Among 9 crystals of two elements, one with a volume per atom of 28.2 Å³ (tolerance 0.6 Å³) is sought. Each candidate is calculated in turn at the PBE level in VASP. Known values of the mean atomic mass for all candidates are given in the following table.

| candidate | structure | mean atomic mass (u) |
|---|---|---|
| AlNi2 | P-6m2 | 48.12 |
| SnSb3 | I4/mmm | 121.00 |
| RuB3 | Pm-3n | 33.38 |
| Si7B | Im-3m | 25.93 |
| Ca3Co | Cu3Au type | 44.79 |
| NaH | R-3m | 12.00 |
| SbSe | R3m | 100.37 |
| Si2Ge3 | P3m1 | 54.81 |
| Rb3Ag | Cu3Au type | 91.07 |

Earlier results for crystals of two elements show that those with a higher mean atomic mass mostly have a larger volume per atom. This guides the choice of candidates. For SbSe, the first candidate, the calculated volume per atom is 25.7 Å³. Below target. Next is SnSb3, with a higher mean atomic mass (121.00 u). Result: 28.1 Å³. The crystal therefore matches the target, and no further candidates are needed.